# Finding the biaxial strain in the (0001) plane that gives ZrPtSnSe6 (R3) a chosen minimum direct gap

This search looks for the biaxial strain in the (0001) plane that gives ZrPtSnSe6 (R3) a minimum direct gap of 0.589 eV. The tolerance is 0.020 eV. Each run uses LDA in GPAW. The geometries were not relaxed in these runs. They had been relaxed with rev-vdW-DF2 before. The search is limited to -1.6, -0.8, 0 and +0.8 %. Runs cannot be made at any other setting.

The search starts at 0 %. The result is 0.717 eV. The value is above the target. One run does not show which way to go. So a second run is made at -0.8 %, giving 0.855 eV. The last two runs define a straight line. It meets the target near +0.74 %. The run is made at +0.8 %, the nearest setting, and gives 0.582 eV. This run at +0.8 % gives 0.582 eV. That is close enough to 0.589 eV. The search ends here.